Target: a volume per atom of 25.80 Å³ ± 0.04 Å³ for GeSb2Se4 (I-4m2). Runs with MACE-MPA-0 in MACE 0.3.16 vary the pressure until the target is met. Runs are possible only at 0, 0.5, 1 and 1.5 GPa.

At 0 GPa, the first result is 26.51 Å³. With the value too high, the search turns to 1 GPa, because pressure lowers the volume per atom. The run gives 26.00 Å³.

The linear estimate from the last two runs is about 1.39 GPa. We run at 1.5 GPa, the closest available setting, and get 25.77 Å³. This lies within the tolerance, so the search ends after three runs.